Choosing among single layers by net spin moment per atom

The task is to find, among 11 single layers, a crystal whose net spin moment per atom is 0.75 μB. A deviation of 0.04 μB is allowed. The calculations use rev-vdW-DF2 in VASP 6.6.1, one crystal after another. From earlier calculations, each candidate has a known density of states near the Fermi level. The table gives them.

```
candidate	DOS within 0.2 eV of the Fermi level (states/eV per atom)
CrBiS2Br2	0.222
FeI2	1.105
MnInPCl	0.604
CrSbS3	0.462
MoSn2S6	0.463
HfVTe4	0.547
FeBr2	0.940
LiFeI4	0.924
CoSnCl6	0.827
CrPt3Se8	0.479
TiCrTe4	0.413
```

Among single layers, a higher density of states near the Fermi level mostly goes with a larger net spin moment per atom. This is known from earlier results, and it guides our choice. The search begins with CrPt3Se8, which gives 0.21 μB. We are too low. A crystal with a higher density of states near the Fermi level should help. CoSnCl6 has 0.827 states/eV per atom and gives 0.38 μB. This is too low. So we pick a crystal with a higher density of states near the Fermi level: FeI2, with 1.105 states/eV per atom. It gives 1.33 μB. A straight line through the last two results puts the target at a density of states near the Fermi level of about 0.935 states/eV per atom. Of the crystals left, FeBr2 comes nearest, with 0.940 states/eV per atom. It gives 1.33 μB. Too high. We move to a lower density of states near the Fermi level and choose LiFeI4 (0.924 states/eV per atom). This gives 0.74 μB. This crystal is the one we were looking for.